# A search for a given effective hole mass among crystals that contain calcium

We search 11 crystals that contain calcium for an effective hole mass of 1.825 mₑ, within 0.080 mₑ, using PBEsol+D3 calculations in SIESTA, one candidate after another.

From earlier calculations, the band gap is already known for each candidate:

| candidate | band gap (eV) |
|---|---|
| Ca2AsCl (R-3m) | 1.27 |
| SrCaO4 (I422) | 2.47 |
| CaSiO3 (cubic perovskite) | 3.84 |
| Ca6Si2SO (C2/m) | 0.55 |
| CaSn2O5 (C2/c) | 1.59 |
| K2CaC2O6 (R-3m) | 4.33 |
| CaSe (rock salt) | 2.04 |
| CaCO3 (R-3c) | 4.96 |
| SrCaS2 (P4/mmm) | 2.20 |
| Ca2AsBr (R-3m) | 1.36 |
| CaSi2O5 (C2/c) | 5.03 |

Earlier results for crystals that contain calcium show that those with a larger band gap mostly have a larger effective hole mass, and this guides the choice.

The search begins with CaSi2O5, whose effective hole mass is 2.337 mₑ. Too high. A smaller band gap is needed, so K2CaC2O6 (4.33 eV) is next, giving 2.132 mₑ. That is too high, so the next candidate should have a smaller band gap: CaSiO3, with 3.84 eV. It gives 0.849 mₑ. The search ends here with no crystal found. The results and the guiding rule indicate that reaching the target of 1.825 mₑ would need a band gap between 3.84 eV and 4.33 eV. None of the remaining candidates has a band gap in that interval. Closest was K2CaC2O6, at 2.132 mₑ.